Using PBE in VASP, we calculate the change in volume per atom of 11 silver-doped crystals one by one until we find a change in volume per atom of -2.25 % within 0.20 %. Before starting, it helps to collect what earlier calculations tell us about the distance to the site's neighbours of each candidate:

| candidate | crystal structure | defect | mean distance to neighbours (Å) |
|---|---|---|---|
| MnCoSb | half-Heusler | Ag-doped, cell of 24 atoms | 2.6936 |
| Li3Au | Fm-3m | Ag-doped, cell of 32 atoms | 2.7690 |
| ZnCdTe2 | R3m | Ag-doped, cell of 28 atoms | 2.8036 |
| Fe6PdPt | P4/mmm | Ag-doped, cell of 32 atoms | 2.6611 |
| TlBi2 | P6/mmm | Ag-doped, cell of 36 atoms | 3.6171 |
| SrCu2Sb2 | Cmme | Ag-doped, cell of 30 atoms | 2.8434 |
| LuInAu2 | Heusler | Ag-doped, cell of 32 atoms | 2.9788 |
| NaMo3S3 | P6_3/m | Ag-doped, cell of 28 atoms | 3.2912 |
| Zn3Cd3Se2S4 | P3m1 | Ag-doped, cell of 36 atoms | 2.5699 |
| MgNi2O4 | I4_1/a | Ag-doped, cell of 28 atoms | 2.1437 |
| SnPb2S3 | P2_1/m | Ag-doped, cell of 24 atoms | 2.8935 |

What we know from silver-doped crystals is that a larger distance to the site's neighbours tends to come with a smaller change in volume per atom. The choice of candidates follows from this.

Starting with Ag-doped SrCu2Sb2, we find a change in volume per atom of 1.47 %. The value exceeds the target, so Ag-doped NaMo3S3, with a larger distance to the site's neighbours of 3.2912 Å, comes next and gives -2.17 %. This is the crystal that meets the target of -2.25 %, so the search is complete.